Single layers screened for electron affinity

The question is which of 12 single layers has an electron affinity of 4.94 eV, within 0.07 eV. I calculated the electron affinity for one candidate at a time, with HSE06@PBE in GPAW. Before these calculations, the structures were relaxed with PBE+D3(BJ). Earlier calculations give the band gap of each candidate. Here they are:

| candidate | band gap (eV) |
|---|---|
| Bi4TeSe5 | 1.4 |
| MgZnBr4 | 4.7 |
| ZnCd3Se4 | 2.9 |
| HfSnSe4 | 1.3 |
| PtS2 | 2.7 |
| AsPS3 | 3.0 |
| MgZnI4 | 2.9 |
| MgZnCl4 | 6.1 |
| CdHgBr4 | 3.3 |
| SI2O6 | 3.3 |
| GaSe | 2.9 |
| Hf3Se5S | 1.4 |

Among single layers, a larger band gap mostly goes with a smaller electron affinity. That is what earlier results show. It guided my choice here. The search began with MgZnBr4. That gives 3.26 eV. The result is below the target. I moved to a crystal with a smaller band gap, Hf3Se5S with 1.4 eV. It comes out at 4.64 eV. The value is too low. Next came HfSnSe4, with a smaller band gap of 1.3 eV. That gives 4.89 eV. HfSnSe4 reaches 4.89 eV, close enough to 4.94 eV. It took three runs in total.